Which of 11 crystals that contain bismuth has a band gap of 0.4 eV, within 0.1 eV? The band gap is calculated with LDA (VWN) in FLEUR, one candidate at a time. All structures were relaxed with r2SCAN+D3(BJ) before these calculations. The candidates and their known mean atomic mass are as follows.

| candidate | structure | mean atomic mass (u) |
|---|---|---|
| CuBiTeCl2 | Cmcm | 94.2 |
| BiSbTe3 | R3m | 142.7 |
| BiI | C2/m | 167.9 |
| Bi8TeSe3 | P3m1 | 169.7 |
| Bi2Te3 | R-3m | 160.2 |
| BiSbTe3 | P3m1 | 142.7 |
| BiSCl | Pnma | 92.2 |
| Bi2SeSCl2 | Pmc2_1 | 100.0 |
| BiBr3 | P6_322 | 112.2 |
| Cd3Bi2S2Cl8 | C2/m | 73.5 |
| BiSeCl | Pnma | 107.8 |

Among crystals that contain bismuth, those with a higher mean atomic mass have mostly had a smaller band gap in earlier results, and the search uses this as a guide. The first candidate is BiBr3, with a calculated band gap of 1.9 eV. This is above the target, so the next candidate has a higher mean atomic mass: Bi8TeSe3, with a mean atomic mass of 169.7 u. It gives 0.0 eV. A linear estimate based on the last two results points to a mean atomic mass of about 157.6 u, and Bi2Te3, the nearest remaining candidate at 160.2 u, yields 0.3 eV. This crystal therefore meets the criterion, and the search stops after three runs.